# Finding the strain along [001] under uniaxial stress that gives Ni3Ag3Sn2 (Pmm2) a chosen mean nearest-neighbour distance

We want to find the strain along [001] under uniaxial stress at which the mean nearest-neighbour distance of Ni3Ag3Sn2 (Pmm2) reaches 2.701 Å, within 0.001 Å. To answer this, we run MACE-MPA-0 calculations in MACE. Only the following settings can be computed: -1.6, -0.8, 0, +0.8 and +1.6 %.

We start with -0.8 % and obtain 2.710 Å. Since the result is too high and one run does not show which way to move, a second run follows at -1.6 %. It yields 2.714 Å. If we draw a straight line through the last two results, it meets the target near +1.00 %. We therefore run at +0.8 %, the closest available setting, and obtain 2.701 Å. This value is close enough to the target, so the search is finished.